A search among crystals of the Cu3Au type for a given elastic constant C11

Which of 13 crystals of the Cu3Au type has an elastic constant C11 of 58 GPa, within 10 GPa? The elastic constant C11 is calculated with LDA in CP2K, one candidate at a time. Values of volume per atom from earlier calculations are available for all candidates and are shown in the following table.

```
candidate,volume per atom (Å³)
ZrZn3,15.543
YPb3,26.431
TiZn3,13.859
Ni3Si,10.066
YAl3,18.204
Ni3Ge,10.590
YIn3,22.968
YSn3,24.293
LaPb3,28.103
La3Al,29.320
La3Mg,31.901
Mn3Ge,11.226
La3Sn,30.245
```

The search draws on a trend seen earlier for crystals of the Cu3Au type: a larger volume per atom mostly comes with a lower elastic constant C11.

The search begins with YAl3, which gives 175 GPa.

Too high. Next is YPb3, whose volume per atom is larger at 26.431 Å³. Result: 70 GPa.

A straight line through the last two results puts the target at a volume per atom of about 27.371 Å³. Of the remaining crystals, LaPb3 comes nearest (28.103 Å³) and gives 81 GPa.

The result for LaPb3 moved away from the target, against the rule of thumb, so the volume per atom is not all that counts. The search continues. Since the value is above the target, the next candidate has a larger volume per atom: La3Al at 29.320 Å³, giving 66 GPa.

This crystal fits the requirement within the tolerance, which completes the search after four runs.